### Finding the strain along [100] under uniaxial stress that gives BaTiO3 (P4mm) the wanted maximum zone-centre phonon frequency without LO shift

Task: find the strain along [100] under uniaxial stress at which the maximum zone-centre phonon frequency without LO shift of BaTiO3 (P4mm) reaches 526 cm⁻¹, within 1 cm⁻¹. Each trial is a PBEsol calculation in VASP 6.6.1. Keep in mind that calculations are possible at -1, -0.5, 0, +0.5 and +1 % only.

At 0 %, the first run gives 523 cm⁻¹. At this point the result is too low, but one run cannot show the direction. A second run at −1 % yields 530 cm⁻¹. Taking a straight line through the last two points, the target falls at about −0.43 %. Running at the nearest setting, −0.5 %, gives 526 cm⁻¹. Since this is within the tolerance, no further runs are needed. In total the search took three runs.